We look among 13 zinc-doped crystals that contain arsenic for one with a maximum gap near the Fermi level of 0.342 eV, within 0.040 eV. The maximum gap near the Fermi level is calculated for one candidate at a time, with PBE in GPAW 26.7.0. Earlier calculations provide the following values of distance to the site's neighbours.

| candidate | crystal structure | defect | mean distance to neighbours (Å) |
|---|---|---|---|
| Al5GaAs6 | P3m1 | Zn-doped, cell of 36 atoms | 2.478 |
| AlGa4As5 | R3m | Zn-doped, cell of 30 atoms | 2.470 |
| Al3In3As5P | P3m1 | Zn-doped, cell of 36 atoms | 2.504 |
| Al2In2AsP3 | R3m | Zn-doped, cell of 32 atoms | 2.454 |
| GaAl3As4 | P-4m2 | Zn-doped, cell of 32 atoms | 2.478 |
| Al2AsP | P3m1 | Zn-doped, cell of 36 atoms | 2.440 |
| Al2Ga3As5 | Imm2 | Zn-doped, cell of 30 atoms | 2.473 |
| NaMnAs | P4/nmm | Zn-doped, cell of 24 atoms | 2.585 |
| Al3Ga2SbAs4 | R3m | Zn-doped, cell of 30 atoms | 2.488 |
| Al4Ga3As7 | R3m | Zn-doped, cell of 42 atoms | 2.467 |
| GaAlAs2 | Pmn2_1 | Zn-doped, cell of 32 atoms | 2.469 |
| AlGa2As3 | Cm | Zn-doped, cell of 24 atoms | 2.468 |
| Al4As3P | P-43m | Zn-doped, cell of 32 atoms | 2.454 |

This trend holds for zinc-doped crystals that contain arsenic in earlier results: a larger distance to the site's neighbours mostly means a smaller maximum gap near the Fermi level. It guides the next choice.

We start with Zn-doped Al2Ga3As5. It gives 0.744 eV. This is too high, so a crystal with a larger distance to the site's neighbours is next: Zn-doped Al3In3As5P, with 2.504 Å. It gives 0.414 eV. Since the value is too high, we try Zn-doped NaMnAs. Its distance to the site's neighbours of 2.585 Å is larger. The result is 0.342 eV. This crystal is the one sought, and the search stops.